The study searches 11 single layers that contain selenium for one with an effective hole mass of 0.161 mₑ, within 0.020 mₑ. We compute the effective hole mass for one candidate after another, using LDA in SIESTA 5.4.2.

The table below lists the band gap of every candidate from earlier calculations.

| candidate | band gap (eV) |
|---|---|
| GeSe | 1.0 |
| MoSe2 | 1.6 |
| ZrHfSe4 | 0.4 |
| In4Te2SeS | 1.5 |
| Al2SeS | 2.0 |
| GeSn2Se3S3 | 0.5 |
| Bi2TeSe2 | 1.1 |
| Sc2TeSe2 | 0.9 |
| PtSnSe2S2 | 1.1 |
| Hf3TeSeS4 | 0.5 |
| GaIn5Te2Se4 | 1.1 |

The choice follows a trend in earlier results for single layers that contain selenium: a larger band gap usually comes with a larger effective hole mass.

The search starts with PtSnSe2S2 and yields 0.480 mₑ. Too high. The next candidate, Sc2TeSe2, has a smaller band gap (0.9 eV) and yields 0.162 mₑ. It is the crystal the search is after, so no further candidate is checked.